**Setting the maximum zone-centre vibration frequency of AlAgSiTe4 (I-4) by share of Te replaced by Se**

This search determines the share of Te replaced by Se that brings the maximum zone-centre vibration frequency of AlAgSiTe4 (I-4) to 413.3 cm⁻¹ (tolerance 3.0 cm⁻¹). Each run is an r2SCAN calculation in the unnamed code. Runs are available only at 0, 25, 50, 75 and 100 %.

Run 1 at 50 %: 388.0 cm⁻¹. Too low, but one run gives no direction. A second run at 0 % yields 356.8 cm⁻¹. A straight line through the last two runs reaches the target at about 91 %. The nearest available setting, 100 %, gives 414.8 cm⁻¹. The search is complete after three runs, since this value is within the tolerance.